### Finding a crystal with a required effective hole mass among crystals that contain cadmium

This section shows how to search a set of 15 crystals that contain cadmium for an effective hole mass of 2.01 mₑ, within 0.07 mₑ. The effective hole mass of each candidate is calculated in turn with r2SCAN+rVV10 in VASP. Before these calculations were made, the structures were relaxed with r2SCAN. For each candidate, the minimum direct gap is known from earlier calculations and is shown below.

| candidate | structure | minimum direct gap (eV) |
|---|---|---|
| ZnCd2HgTe4 | P3m1 | 0.634 |
| TiCdN2 | P3m1 | 0.983 |
| Cd3Te2S | Cm | 0.664 |
| CdZnS2 | Ima2 | 1.849 |
| ZnCd2HgSe4 | P3m1 | 0.495 |
| NaCdSb | P4/nmm | 0.428 |
| ZnCdHgTe3 | Cm | 0.649 |
| ZnCd2HgS4 | P3m1 | 1.011 |
| ZnCd5SeS5 | P2 | 1.476 |
| Zn3Cd2SeS4 | R3m | 1.685 |
| MgCdSiGeO6 | R3 | 4.005 |
| ZnCdSe2 | P-4m2 | 1.245 |
| Cd5TeSe2S2 | I-4m2 | 0.873 |
| CdCu2SiTe3Se | Cm | 0.637 |
| InCdBr3 | Pnma | 2.551 |

Among crystals that contain cadmium, a larger minimum direct gap has mostly gone together with a larger effective hole mass in earlier results. This helps us decide which candidate to try next. Our starting candidate is ZnCd2HgSe4, whose effective hole mass is found to be 0.17 mₑ. The result lies below the target. We therefore turn to MgCdSiGeO6, which has a larger minimum direct gap of 4.005 eV, and obtain 1.99 mₑ. Its value matches the target of 2.01 mₑ within the tolerance, so this crystal is the one we sought.